**Searching crystals of space group C2 for a chosen formation energy**

We look for a crystal among 10 crystals of space group C2 with a formation energy of −1.09 eV/atom, to within 0.10 eV/atom. Each candidate is calculated separately, using PBEsol in the unnamed code. We start from the mean nearest-neighbour distance of the candidates, taken from earlier calculations and collected in the table below.

| candidate | mean nearest-neighbour distance (Å) |
|---|---|
| Si5Sn7 | 2.538 |
| AgAu2Pt3 | 2.777 |
| Au5Sn | 2.889 |
| TiMoN2 | 2.069 |
| TiTaSi3Ge | 2.550 |
| Na3LiH8N4 | 1.358 |
| YScTa2O8 | 1.952 |
| Ga2Cu2Te3S | 2.388 |
| ScInSi2O7 | 1.718 |
| Nb6SiC2O3 | 2.237 |

The search is guided by a trend seen in earlier results for crystals of space group C2. Those with a larger mean nearest-neighbour distance mostly also have a higher formation energy.

The first candidate is Ga2Cu2Te3S, and its formation energy comes out as −0.31 eV/atom. The result is above the target. We move to a crystal with a smaller mean nearest-neighbour distance, YScTa2O8 at 1.952 Å, and obtain −3.27 eV/atom. Fitting a straight line to the last two results places the target at a mean nearest-neighbour distance of about 2.273 Å. Nb6SiC2O3, at 2.237 Å, is the closest of those left, and its result is −0.97 eV/atom. Drawing a straight line through the last two results, we expect the target near a mean nearest-neighbour distance of 2.222 Å. The closest remaining candidate is TiMoN2 at 2.069 Å, which gives −1.14 eV/atom. That settles it after four runs: this crystal is the one we were looking for.